We look for the strain along [1-100] under uniaxial stress at which AlGa3In2N6 (P31m) has a uniaxial stress of 3.728 GPa. A result within 0.700 GPa of this counts as a match. All runs use PBEsol in the unnamed code. It helps to know from the start that runs are possible only at -3, -1.5, +1.5 and +3 % and at no setting in between.

As a starting point we choose -1.5 %, and the calculation gives -3.575 GPa.
Let us use what we know from physics. The current value is too low, and more stretching needs more tensile stress. That points us toward +3 %, and the calculation gives 6.535 GPa.
A straight line through the last two runs reaches the target at about +1.8 %. The nearest setting available is +1.5 %, and it gives 3.371 GPa.
This is within the tolerance, so we stop. In total the search needed three runs.

The table below lists every run described above, in the order in which it was made.

| strain (%) | uniaxial stress (GPa) |
|---|---|
| -1.5 | -3.575 |
| 3 | 6.535 |
| 1.5 | 3.371 |